Out of 11 crystals of space group P321 that contain oxygen, which one has a minimum direct gap of 3.00 eV, within 0.10 eV? We calculate minimum direct gap one candidate at a time with r2SCAN in GPAW.

We start from the mean atomic mass of each candidate, which is already known:

| candidate | mean atomic mass (u) |
|---|---|
| HfSiO4 | 45.1 |
| SnCO4 | 32.5 |
| GeSnO4 | 42.6 |
| CaCO3 | 20.0 |
| SiGeO4 | 27.5 |
| ZrSiO4 | 30.6 |
| TiGeO4 | 30.7 |
| HfGeO4 | 52.5 |
| TiSiO4 | 23.3 |
| SnSiO4 | 35.1 |
| SiCO4 | 17.3 |

For crystals of space group P321 that contain oxygen, a higher mean atomic mass has mostly gone with a smaller minimum direct gap in earlier results, so that's a useful guide here.

1. Our first calculation is for CaCO3, and it gives 5.96 eV.
2. Since the result is above the target, we pick GeSnO4 with its higher mean atomic mass of 42.6 u. That gives 2.96 eV.

So this is the crystal we were looking for.